Calculations at the PET-MAD-S 1.6 level with UPET 0.3.1 were used to find the pressure for which the lattice parameter a of TaCo3 (Cu3Au type) equals 3.5831 Å to within 0.0010 Å. Only the settings 0, 1.5, 3 and 4.5 GPa could be sampled in the calculations.

The first calculation, performed at 0 GPa, yielded 3.6016 Å. The value obtained so far was too high. Since pressure usually shortens the lattice parameters, the search moved to 1.5 GPa, which gave 3.5942 Å. The result moved toward the target without reaching it. A run at 3 GPa, further in the same direction, gave 3.5869 Å. Since the previous change was insufficient though correct in direction, the next run was made further on, at 4.5 GPa, yielding 3.5798 Å. No setting was found that meets the tolerance. The results for 3 GPa and 4.5 GPa, two neighbouring settings, lie on either side of 3.5831 Å. With 3.5798 Å, 4.5 GPa comes closest. Interpolating linearly between the two results gives an estimate of about 3.8 GPa.